Finding a wanted formation energy among crystals that contain platinum

The task is to find, among 10 crystals that contain platinum, a crystal with a formation energy of −2.57 eV/atom, within 0.08 eV/atom. Each candidate is calculated in turn with PBE+U in VASP. Earlier calculations give the volume per atom of each candidate, listed below.

| candidate | structure | volume per atom (Å³) |
|---|---|---|
| EuSc2PtSi3 | Pnma | 19.0 |
| PrEuPt8C2 | P6/mmm | 16.8 |
| EuPt4Ge12 | Im-3 | 19.7 |
| Sr3CrPtO6 | C2/c | 14.4 |
| Eu2Sc2Pt7Si2 | Pbam | 18.2 |
| Eu3Pd6PtB2 | R-3m | 17.6 |
| Gd2NiPtO6 | P2_1/c | 12.1 |
| La3EuPt5As8 | Amm2 | 22.1 |
| Gd3Tb2Pt3 | P6_3/mcm | 24.9 |
| Sr2MnPt2O7 | P-42_1m | 15.8 |

In earlier results for crystals that contain platinum, volume per atom and formation energy mostly rise together: a larger volume per atom tends to mean a higher formation energy.

For PrEuPt8C2, the first candidate, we obtain −0.25 eV/atom. We need to come down, so we try a smaller volume per atom: Sr3CrPtO6 at 14.4 Å³, which gives −2.44 eV/atom. Since the result is above the target, we pick a crystal with a smaller volume per atom, namely Gd2NiPtO6 (12.1 Å³). It gives −2.52 eV/atom. That lies close enough to −2.57 eV/atom, so this is the crystal the search was meant to find.